We look for the biaxial strain in the (001) plane at which TiSi3C4 (P-4m2) has a density of 3.258 g/cm³. A result within 0.008 g/cm³ of this counts as a match. All runs use PET-OMat-S in UPET. The settings available to us are limited to -2, -1, 0, +1 and +2 %, so the search has to stay within these values.

To start, we run the calculation at 0 %. It gives 3.341 g/cm³. The value so far is too high. We know that stretching a crystal usually lowers its density, so the next setting should lie on the side this points to. We try +1 %, which gives 3.300 g/cm³. The last two runs define a straight line, and that line reaches the target near +2.0 %. The closest setting on offer is +2 %. It gives 3.262 g/cm³. That result lies within the tolerance, and we can stop here. The search took three runs.